### Finding the biaxial strain in the (0001) plane that gives Lu4Ti3O12 (R-3) a chosen band gap

We seek the biaxial strain in the (0001) plane at which Lu4Ti3O12 (R-3) has a band gap of 3.12 eV, to within 0.02 eV, and we use PBEsol in VASP 6.6.1 to find it. The setting must come from the list -3, -2, -1 and 0 %, as these are the only values at which a run is possible.

The first run, at −2 %, gives 3.04 eV.

Too low a value and only one run leave the direction open. A second calculation at −1 % returns 2.87 eV.

The previous step moves away from the target. We therefore run at −3 %, on the opposite side, and obtain 3.11 eV.

The result is close enough to the target of 3.12 eV, so no further run is needed.